Here we search 9 films that contain molybdenum for a work function of 3.7 eV, allowing 0.1 eV either way. Every calculation is a PBEsol run in VASP, made for one candidate before moving on.

The following table lists the mean nearest-neighbour distance of the candidates, as found in earlier calculations.

| candidate | crystal structure | film | mean nearest-neighbour distance (Å) |
|---|---|---|---|
| TiMoSi2(100) | Imm2 | 7.7 Å | 2.51 |
| Ta2MoCN2(010) | Amm2 | 18.2 Å | 2.04 |
| WMoN2(11-20) | P3m1 | 4.4 Å | 1.96 |
| NbWMo(010) | Fmm2 | 9.0 Å | 2.70 |
| W2Mo(001) | I4/mmm | 4.7 Å | 2.64 |
| FeMoSi2(001) | P2_1 | 4.7 Å | 2.38 |
| Pd2Pt4Mo3(001) | – | 12 Å, Pd at the surface | 2.70 |
| W3Mo4(110) | C2/m | 12.9 Å | 2.63 |
| Ti2Mo2CN(100) | Imm2 | 4.2 Å | 2.03 |

Earlier results for films that contain molybdenum show that those with a larger mean nearest-neighbour distance mostly have a larger work function. We use this to guide the choice. The search opens with NbWMo(010), which gives 4.6 eV. To bring the value down, we move to Ta2MoCN2(010), whose mean nearest-neighbour distance of 2.04 Å is smaller. Its result is 4.4 eV. The result is above the target. The next candidate should have a smaller mean nearest-neighbour distance, and WMoN2(11-20), at 1.96 Å, gives 3.7 eV. That matches the target of 3.7 eV, so this crystal is the one sought.